Among 9 crystals of space group Cmcm, we look for a minimum direct gap of 1.12 eV, allowing a tolerance of 0.09 eV. The minimum direct gap is computed with PBEsol in the unnamed code, one candidate at a time. As a starting point, the table below gives the volume per atom of each candidate, taken from earlier calculations.

| candidate | volume per atom (Å³) |
|---|---|
| Ag2S | 19.4 |
| C | 6.1 |
| TiAl2O5 | 10.2 |
| Ga2O3 | 9.2 |
| TlSnI3 | 38.4 |
| Si | 21.6 |
| TlPO4 | 13.2 |
| WO3 | 13.9 |
| Rb2PdP2 | 28.0 |

Earlier results for crystals of space group Cmcm show a tendency for the minimum direct gap to be smaller when the volume per atom is larger. This is used to guide the selection. Starting with C, we obtain a minimum direct gap of 3.51 eV. This is too high, so a crystal with a larger volume per atom comes next: Rb2PdP2, whose volume per atom is 28.0 Å³. It gives 1.07 eV. No further crystals need to be examined, since this one meets the target within the tolerance.